At which share of S replaced by Te does the formation energy of Li3NbS4 (P-43m) reach -1.060 eV/atom, within 0.020 eV/atom? We answer this with PET-OMAD-S calculations in UPET 0.3.1. The search is limited to the settings 0, 25, 50, 75 and 100 %.

Starting at 50 %, the calculation gives -0.872 eV/atom.

To find the direction after a result above the target, we run at 75 % and obtain -0.745 eV/atom.

Since the last step led away from the target, the next run goes to the opposite side, at 25 %, and returns -1.000 eV/atom.

The result moves toward the target but falls short, so we continue to 0 % and obtain -1.123 eV/atom.

The target of -1.060 eV/atom lies between the results for 0 % and 25 %, which are neighbouring settings, but neither result falls within the tolerance. The closest is 25 %, with -1.000 eV/atom. A straight line between the two results reaches the target at about 13 %.